The question here is at which share of Ga replaced by In the formation energy of Sc3Al3Ga5BN12 (P31m) reaches −0.81 eV/atom, within 0.01 eV/atom. We answer it with calculations using PET-OMat-S in UPET 0.3.1. Results can be looked up for the settings 0, 40, 60, 80 and 100 %, but not for any intermediate setting.

The search begins with a run at 0 %. The result is −0.97 eV/atom. With the first run at the edge of the range and its value too low, there is just one direction left. We continue with 40 % and obtain −0.88 eV/atom. A straight line through the last two runs reaches the target at about 71 %. The nearest setting available is 80 %, which gives −0.77 eV/atom. A straight line through the two latest points meets the target at roughly 65 %, so the next run is at the nearest available setting, 60 %. It yields −0.81 eV/atom. This meets the target within the tolerance. In total the search took four runs.